# Searching crystals of space group Cmmm for a target density of states near the Fermi level

Which of 11 crystals of space group Cmmm has a density of states near the Fermi level of 0.276 states/eV per atom, within 0.050 states/eV per atom? We calculate the density of states near the Fermi level with PBE in Quantum ESPRESSO 7.5, one candidate at a time. Already known for each candidate is the mean atomic mass, listed here:

```
candidate   mean atomic mass (u)
Al2CoCuRu2                    63
NbBrN                         62
RuWO4                         58
AlAg                          67
Ni5Pt                         81
TiNbSi2                       49
FeCo                          57
Zr4CN3                        52
Sc2AlGa                       47
TaV                          116
YFe2ReSi2                     74
```

Earlier results on crystals of space group Cmmm guide the selection. Where the mean atomic mass is higher, the density of states near the Fermi level is mostly higher as well. The candidate NbBrN goes first and gives 0.502 states/eV per atom. The value is too high. Next comes Zr4CN3, with a lower mean atomic mass of 52 u, and it gives 0.290 states/eV per atom. This crystal meets the target of 0.276 states/eV per atom. The search ends after two runs.